Which of 11 crystals of three elements comes to a band gap of 5.546 eV, within 0.200 eV, is found by calculating the candidates one after another with PBEsol in CP2K. We already know the mean atomic mass of all candidates. The table lists it.

```
candidate  structure  mean atomic mass (u)
Li2InAg        F-43m                 59.14
Ba2Cu2O3        C2/m                 64.25
YAlO3           Pnma                 32.78
HfSn5C6         P31m                 70.34
LuTaO4         P-4m2                 69.99
In2AsP        Pmn2_1                 83.88
Zn5Te4Se         R3m                 91.63
HgPbO3           R32                 91.16
BaCa2F6        P-3m1                 36.83
CuAu3Sn4        Pmma                141.16
Sc3TaO7       C222_1                 38.89
```

For crystals of three elements, earlier results suggest a useful rule: where the mean atomic mass is higher, the band gap is mostly smaller. This helps decide which candidate to try. Starting with LuTaO4, we find a band gap of 2.038 eV. Too low, so we move to a lower mean atomic mass. The choice is YAlO3, whose mean atomic mass is 32.78 u, and its result is 5.665 eV. This result is within the tolerance, and so this crystal is the answer to the search.